Dependence of the mean nearest-neighbour distance of TiSi2C3 (I-4m2) on the biaxial strain in the (001) plane

The aim is to find the biaxial strain in the (001) plane at which the mean nearest-neighbour distance of TiSi2C3 (I-4m2) reaches 1.918 Å, within 0.001 Å. Calculations with PBEsol in Quantum ESPRESSO 7.5 are used to answer this. Calculations are available only at the settings -1, -0.5, 0, +0.5 and +1 %.

The first run, at 0 %, gives 1.914 Å. At this stage the value was too low. It is known that stretching a crystal usually moves its atoms apart. The search therefore turned to +1 %, and the result was 1.921 Å. A linear estimate from the last two results places the target near +0.57 %. The closest setting that can be used is +0.5 %, and it yields 1.918 Å. This meets the target of 1.918 Å within the tolerance, and the search concludes after three runs.